The target was a mean nearest-neighbour distance of 1.8491 Å for ZrHf2Si4SnO16 (Immm), with a tolerance of 0.0020 Å, and the setting to find was the biaxial strain in the (001) plane. All runs used PBE in the unnamed code. I was limited to runs at -3.6, -2.4, -1.2 and 0 %, so no intermediate settings were tried.

My first run was at 0 %. It gave 1.8584 Å.
With the result too high, I used the fact that stretching a crystal usually moves its atoms apart to pick the side of the next step. -1.2 % gave 1.8483 Å.
That matched the target of 1.8491 Å within the tolerance, so I stopped.